We search 13 crystals of space group I-42m for an effective electron mass of 0.508 mₑ, within 0.050 mₑ. Each candidate is calculated in turn with PBE in VASP.

Earlier calculations provide the band gap for all candidates. They are listed here.

| candidate | band gap (eV) |
|---|---|
| Na3BiO4 | 1.5 |
| NaScTi2O6 | 2.1 |
| Si7C | 0.4 |
| LaScAl2O6 | 3.1 |
| Zr2HfSnO8 | 3.6 |
| Zr2HfTiO8 | 3.4 |
| AlIn2BN4 | 0.8 |
| YAl2BiO6 | 2.7 |
| BaCaZr2O6 | 3.7 |
| ZnIn2Se4 | 0.8 |
| Rb3TaSe4 | 2.3 |
| LuYIn2O6 | 1.8 |
| Ca2GaCuSe4 | 0.8 |

In earlier results for crystals of space group I-42m, band gap and effective electron mass mostly rise together. We pick candidates with this in mind.

1. We start with Ca2GaCuSe4, which gives 0.186 mₑ.
2. This is too low. A crystal with a larger band gap is next: Na3BiO4, with 1.5 eV. It gives 0.520 mₑ.

This is the crystal sought. The search ends after two runs.